## Searching among crystals that contain niobium for a target density

Calculations with PET-MAD-S 1.6 in UPET are used to identify which of 15 crystals that contain niobium has a density of 13.901 g/cm³, to within 0.400 g/cm³. They are done one candidate at a time.

The mean atomic mass is already known for each candidate and is listed below.

| candidate | structure | mean atomic mass (u) |
|---|---|---|
| Nb3AgPtW3 | Pmmm | 141.65 |
| Hf3NbC2N2 | Cm | 85.05 |
| TiNbAlC | R3m | 44.94 |
| Nb2GaC | P6_3/mmc | 66.89 |
| TiTaNb2Si4 | Pmm2 | 65.87 |
| NbGa6W2 | C222 | 97.66 |
| TaNb2AlW4 | P4/mmm | 141.14 |
| KNbSe3 | R3m | 73.78 |
| TaNbP2 | Cm | 83.95 |
| TaNb2N3 | P3m1 | 68.13 |
| TiNb | P-6m2 | 70.39 |
| TiNbAlC | P-6m2 | 44.94 |
| ZrNb5N6 | R32 | 53.32 |
| NbRu2Mo | I4/mmm | 97.75 |
| HfNb2C | P6_3/mmc | 94.08 |

Since earlier results for crystals that contain niobium show that a higher mean atomic mass mostly comes with a higher density, the candidates are chosen with this in mind.

The calculation for TiNbAlC (R3m), the first candidate, yields 5.245 g/cm³. The result falls short of the target. The next candidate therefore has a higher mean atomic mass: TaNb2AlW4 (141.14 u), which gives 14.173 g/cm³. TaNb2AlW4 meets the target with 14.173 g/cm³.